# A crystal with a prescribed substitution energy from among tantalum-doped crystals

Which of 9 tantalum-doped crystals reaches a substitution energy of 0.734 eV, within 0.070 eV? To answer this, I computed the substitution energy of one candidate at a time with PET-OMAD-S in UPET.

The distance to the site's neighbours of every candidate is known from earlier calculations and is given in the following table.

```
candidate   crystal structure                      defect  mean distance to neighbours (Å)
NbSF2                  P4/mmm  Ta-doped, cell of 32 atoms                            2.005
IrWO4                    Cmmm  Ta-doped, cell of 24 atoms                            2.000
HfWO5                    Pmma  Ta-doped, cell of 28 atoms                            1.961
Ti3Al2W3C4              P-3m1  Ta-doped, cell of 48 atoms                            2.116
Nb3B2                  P4/mbm  Ta-doped, cell of 30 atoms                            2.447
WO3                    P4/nmm  Ta-doped, cell of 32 atoms                            1.934
Zr4HfN4                  I4/m  Ta-doped, cell of 36 atoms                            2.215
WMoSi4                     P2  Ta-doped, cell of 36 atoms                            2.635
Hf                        hcp  Ta-doped, cell of 36 atoms                            3.092
```

Within tantalum-doped crystals, earlier calculations show that the substitution energy mostly rises together with the distance to the site's neighbours, such that a larger distance to the site's neighbours means a higher substitution energy. The search followed this trend. The first candidate was Ta-doped Zr4HfN4, for which I obtained a substitution energy of 0.884 eV. The result lies above the target, which calls for a smaller distance to the site's neighbours. I took Ta-doped Ti3Al2W3C4, at 2.116 Å, and its calculation gave 0.762 eV. This crystal is therefore the one I was looking for.